We wanted to find the biaxial strain in the (0001) plane at which Zn2GeSnO6 (R3) had a strain normal to the plane of −0.634 %, give or take 0.100 %. For that we ran MACE-MPA-0 in MACE. Only the settings -1.6, -0.8, +0.8 and +1.6 % are admissible for the calculations.

To begin with we ran at −0.8 %, and the result was 0.694 %.
Since a crystal that is stretched in a plane usually gets thinner across it, and our value was too high, we went to +0.8 % next. It came out at −0.680 %.
This was close enough to −0.634 %, so no further runs were needed.
For exactly −0.634 %, interpolating between the runs gave a setting of about +0.746 %.